Data on crystals of space group P4_2/mnm: selection by density

Among 10 crystals of space group P4_2/mnm, a crystal with a density of 7.0 g/cm³, within 0.2 g/cm³, is sought. Calculations with PET-OMat-S in UPET are carried out for one candidate after another. The candidates are listed below together with their known mean atomic mass.

| candidate | mean atomic mass (u) |
|---|---|
| CaTa2O6 | 55 |
| Ga3Fe | 66 |
| Nb2ZnSe6 | 81 |
| CoGe3 | 69 |
| HfO2 | 70 |
| CoF2 | 32 |
| AlN | 20 |
| AlP | 29 |
| ZnSe | 72 |
| Ta2PtO6 | 73 |

In the earlier results for crystals of space group P4_2/mnm, the density was mostly higher for crystals whose mean atomic mass is higher. This trend guided the order in which candidates were examined.

For the first candidate, CoF2, a value of 4.4 g/cm³ is found. Since the value is too low, a candidate with a higher mean atomic mass is chosen. CaTa2O6 (55 u) gives 7.1 g/cm³. The target of 7.0 g/cm³ is matched within the tolerance by this crystal, and the search was closed after two runs.